## Locating the biaxial strain in the (001) plane at which Si3Ge3N8 (Pm) attains a target minimum direct gap

The aim is to find the biaxial strain in the (001) plane that brings the minimum direct gap of Si3Ge3N8 (Pm) to 5.02 eV with a tolerance of 0.02 eV. Calculations are carried out at the GLLB-SC level in GPAW 26.7.0. The calculations employ structures relaxed in advance with PBEsol. No settings other than 0, +0.75, +1.5 and +2.25 % were included in the calculations.

The first calculation, at 0 %, gives 5.26 eV. With the extreme setting yielding an excessive value in the first run, the remaining candidates all lie on a single side. The subsequent calculation at +1.5 % returns 5.03 eV. This value meets the target within the tolerance, and no further calculations are required.